Wanted is the pressure at which the mean nearest-neighbour distance of KGeAsCl2 (P-6m2) comes to 2.5974 Å, give or take 0.0060 Å. The answer comes from calculations with PBE in GPAW. The available settings are limited to 0, 1.5, 3 and 4.5 GPa.

The first run, at 0 GPa, gives 2.6898 Å. So far the value is too high. It is known that pressure usually brings the atoms closer together. This points to 3 GPa as the next setting. The result is 2.6148 Å.

The last step went the right way, but not far enough. The next run goes further, to 4.5 GPa. It gives 2.5865 Å. The results for 3 GPa and 4.5 GPa lie on either side of 2.5974 Å. These are neighbouring settings. Neither falls within the tolerance. The closer result comes from 4.5 GPa: 2.5865 Å. A straight line between them would reach 2.5974 Å near 3.9 GPa.